Here it is shown how one of 16 crystals of space group Pm can be found with an effective electron mass within 0.020 mₑ of 0.175 mₑ. Each calculation is made with LDA in GPAW 26.7.0 and covers a single candidate.

The table below gives the minimum direct gap for each candidate, as obtained in earlier calculations.

| candidate | minimum direct gap (eV) |
|---|---|
| Cd8Se7S | 0.48 |
| Mg3Cd4HgTe8 | 0.83 |
| Al2In2As3P | 0.77 |
| Hf3Ge3N8 | 1.53 |
| KNaH4N2 | 1.94 |
| KTlH4N2 | 1.45 |
| SiGe5N8 | 2.65 |
| BaSrTe2O6 | 1.94 |
| GeSn5N8 | 0.40 |
| Mg3Zn2Cd3Se8 | 1.16 |
| Mg3Cd4HgS8 | 1.24 |
| Sr4ICl7 | 4.06 |
| Mg3Cd4HgSe8 | 0.74 |
| Ge3Sn3N8 | 0.89 |
| Ge2SiN4 | 3.22 |
| RbKH4N2 | 2.18 |

In earlier results for crystals of space group Pm, crystals with a larger minimum direct gap mostly showed a larger effective electron mass. Candidates are therefore picked with this trend in mind.

The search is started with KTlH4N2. Its effective electron mass comes out as 0.508 mₑ.

The result lies above the target. For this reason Cd8Se7S is taken next, as its minimum direct gap is smaller (0.48 eV). A value of 0.051 mₑ is obtained.

From the last two results, a straight line suggests a minimum direct gap of about 0.74 eV. The candidate closest to this is Mg3Cd4HgSe8, with 0.74 eV, and a value of 0.088 mₑ is found.

The next candidate is chosen with a straight line through the last two results, which meets the target at a minimum direct gap of about 1.35 eV. This is closest to Mg3Cd4HgS8 (1.24 eV), which gives 0.158 mₑ.

This crystal is therefore the one that was looked for, and the search is complete.